**A search over crystals that contain arsenic for a given minimum optical phonon frequency**

The task is to pick out, from 11 crystals that contain arsenic, a crystal whose minimum optical phonon frequency is 81.49 cm⁻¹ within 2.00 cm⁻¹. Each candidate is calculated in turn with PBEsol, using VASP.

Here is the bulk modulus of each candidate, as known from earlier calculations:

```
candidate           bulk modulus (GPa)
Al2InSb2As (Cm)                   54.5
NbSiAs (P4/nmm)                  166.6
Ca3AsCl3 (Pm-3m)                  41.0
GaAs (NiAs type)                  80.0
Al3BAs4 (R3m)                     79.2
MgAs2O6 (C2/m)                    52.7
Li2CuAs (P6_3/mmc)                57.6
FeAs4 (C2/c)                     112.4
ScAsO4 (I4_1/amd)                156.3
Al4Sb3As (Amm2)                   57.1
PtAs2 (Pa-3)                     156.6
```

Earlier results for crystals that contain arsenic show that those with a higher bulk modulus mostly have a higher minimum optical phonon frequency, so I used that to guide the choice. I started with Al4Sb3As, which gave 46.32 cm⁻¹. The result lies below the target. The next candidate was ScAsO4, with a higher bulk modulus of 156.3 GPa, and it gave 82.72 cm⁻¹. With 82.72 cm⁻¹, ScAsO4 meets the target of 81.49 cm⁻¹. In all, this took two runs.